Our goal here: a volume per atom of 27.05 Å³ for KAgBr2 (P-3m1), within 0.04 Å³, by choosing the right biaxial strain in the (0001) plane. All runs are done with LDA in CP2K. The available settings are -1.5, -0.75, 0, +0.75 and +1.5 %. Nothing in between can be computed.

At 0 %, our first calculation gives 26.84 Å³. The result so far is too low. Since stretching a crystal usually gives it more volume, the next run uses +0.75 %, which gives 27.06 Å³. This value is close enough to the target, and we stop after two runs.